# Films that contain tantalum: selection by density of states near the Fermi level

One of 12 films that contain tantalum is to be found whose density of states near the Fermi level is 0.96 states/eV per atom, to within 0.03 states/eV per atom. PBE calculations in GPAW treat one candidate at a time. Earlier calculations give the mean nearest-neighbour distance of each candidate:

<table>
<tr><th>candidate</th><th>crystal structure</th><th>film</th><th>mean nearest-neighbour distance (Å)</th></tr>
<tr><td>Ta3B2(100)</td><td>P4/mbm</td><td>12.4 Å</td><td>2.188</td></tr>
<tr><td>TaIrSi(010)</td><td>Pnma</td><td>3.8 Å</td><td>2.528</td></tr>
<tr><td>TaNbSe8(100)</td><td>P422</td><td>12.0 Å</td><td>2.599</td></tr>
<tr><td>Ta2NbTe6(010)</td><td>Cm</td><td>5.4 Å</td><td>2.691</td></tr>
<tr><td>ZrTaB2(10-10)</td><td>R-3m</td><td>4.8 Å</td><td>2.095</td></tr>
<tr><td>TaCu(11-20)</td><td>WC type</td><td>8.4 Å</td><td>2.607</td></tr>
<tr><td>Ti2TaC3(010)</td><td>Immm</td><td>8.8 Å</td><td>2.129</td></tr>
<tr><td>TaMo(110)</td><td>–</td><td>9 Å, Mo at the surface</td><td>2.660</td></tr>
<tr><td>HfTaC2(110)</td><td>P4/mmm</td><td>9.1 Å</td><td>2.206</td></tr>
<tr><td>Ti4Ta2Ni3(111)</td><td>–</td><td>10 Å, Ta at the surface</td><td>2.511</td></tr>
<tr><td>TiTaNbC3(110)</td><td>I4mm</td><td>6.7 Å</td><td>2.139</td></tr>
<tr><td>Ta5Nb5Si3C2(11-20)</td><td>–</td><td>8 Å, C at the surface</td><td>2.260</td></tr>
</table>

In earlier results for films that contain tantalum, mean nearest-neighbour distances and densities of states near the Fermi level mostly rise together. A larger mean nearest-neighbour distance thus suggests a higher density of states near the Fermi level.

First candidate: TaIrSi(010), with 0.82 states/eV per atom.

The value falls short of the target, so the choice moves to a larger mean nearest-neighbour distance. TaCu(11-20) (2.607 Å) gives 0.96 states/eV per atom.

With this result the target 0.96 states/eV per atom is met, and this crystal is the answer.